Finding the strain along [001] under uniaxial stress at which Al4GaAs5 (Cm) attains a chosen minimum direct gap

At what strain along [001] under uniaxial stress does Al4GaAs5 (Cm) reach a minimum direct gap of 1.61 eV, within 0.01 eV? I addressed this with a series of optB88-vdW calculations in SIESTA. The crystal structures were relaxed beforehand with r2SCAN. Calculations can be carried out only at the following settings: -3, -2, -1 and 0 %.

The first run, at 0 %, gave 1.73 eV.
Starting from an extreme setting gave a value that was too high. With every remaining setting on one side, -1 % was tried next, and the result was 1.70 eV.
The result approached the target but did not reach it. Going on to -2 % gave 1.66 eV.
From a linear estimate through the last two points, the target should lie at roughly -3.2 %. I chose -3 % as the nearest available setting, which gave 1.61 eV.
This is close enough to 1.61 eV to fall within the tolerance, so no further runs were needed.